## Determination of the biaxial strain in the (100) plane at which PbTiO3 (P4mm) attains a prescribed minimum direct gap

The biaxial strain in the (100) plane at which the minimum direct gap of PbTiO3 (P4mm) attains 2.16 eV, to within 0.01 eV, is to be determined. For this purpose, calculations are carried out with LDA using Quantum ESPRESSO 7.5. The settings open to calculation are restricted to 0, +1.2, +2.4 and +3.6 %.

A first calculation is made at 0 %, giving 1.90 eV.

The first run was made at the outermost setting available, and the value it gave lies below the target. Only settings on one side therefore remain, and the next run is made at +1.2 %, which gives 2.00 eV.

A straight line through the last two runs reaches the target at about +3.1 %. The nearest available setting is +3.6 %, which gives 2.16 eV.

Since this falls within the tolerance, the search is complete, three runs having been made.